Among 14 crystals that contain manganese, we search for one whose mean nearest-neighbour distance is 2.83 Å within 0.03 Å. The candidates are calculated one by one with PET-OMat-S, using UPET 0.3.1.

For every candidate we already know the mean atomic mass, as listed below.

```
candidate   structure  mean atomic mass (u)
MnCd2          P4/mmm                  93.3
Mn2CoAuSb2        R3m                 101.5
Sc2MnFeO6       Fm-3m                  29.7
MnO2         I4_1/amd                  29.0
La2MnFeO6         R-3                  48.5
MnAgO2       P6_3/mmc                  48.7
Rb2MnS2          Ibam                  58.0
MnFe6Ge        P4/mmm                  57.8
Mn5NiGeSn        Amm2                  65.6
Mn2GaNiN       P4/mmm                  50.5
MnCrSi2        Pmn2_1                  40.8
Ti2MnPbO6          R3                  45.4
Mn3RuTe8          R-3                 107.2
MnNi2PtMo4     P4/mmm                  93.9
```

Among crystals that contain manganese, a higher mean atomic mass mostly goes with a larger mean nearest-neighbour distance, according to earlier results. This guided which candidate to try next. We start with Mn5NiGeSn, which gives 2.55 Å. Too low, so we move to a higher mean atomic mass. The candidate MnCd2 has 93.3 u and gives 2.80 Å. This is within the tolerance of the target value, so this crystal is the one we wanted and no further candidates need to be checked.